**Screening crystals that contain sulfur for a given band gap**

Among 16 crystals that contain sulfur, one with a band gap of 1.09 eV, within 0.08 eV, is sought. Calculations use PBE+D3(BJ) in SIESTA, for one candidate at a time. For each candidate, the volume per atom is known from earlier work. The table collects these results.

| candidate | volume per atom (Å³) |
|---|---|
| Zn3HgS4 (P-4m2) | 21.3 |
| Cd6Te3Se2S (Cm) | 31.4 |
| Zn5CdS6 (P3m1) | 20.1 |
| MgZn3Se2S2 (P3m1) | 22.2 |
| Zn7Se6S (Imm2) | 22.7 |
| ZnHg5S6 (Pm) | 24.9 |
| Ga2SeS (R3m) | 23.3 |
| MgZnS10 (C2/m) | 22.0 |
| In2HgS4 (spinel) | 23.5 |
| MgZnCdS2O (Cmc2_1) | 18.4 |
| SrLi2SnS4 (I-42m) | 21.9 |
| Bi2S2ICl (Pmn2_1) | 27.0 |
| Se2S (C2) | 24.4 |
| SiS2 (P2_1/c) | 21.6 |
| In4Se3S (P-6m2) | 28.7 |
| Zn2Cd2SeS3 (P3m1) | 22.7 |

In earlier results for crystals that contain sulfur, the volume per atom and the band gap mostly move in opposite directions. A larger volume per atom thus points to a smaller band gap. This guides the choice. We start with MgZn3Se2S2. The calculated band gap is 1.90 eV. Since the result is too high, ZnHg5S6 comes next. Its volume per atom of 24.9 Å³ is larger. The calculation gives 0.00 eV. The last two results suggest, on a straight line, a volume per atom of about 23.4 Å³. So Ga2SeS comes next, with 23.3 Å³. It gives 1.09 eV. This crystal meets the target of 1.09 eV. No more candidates need testing.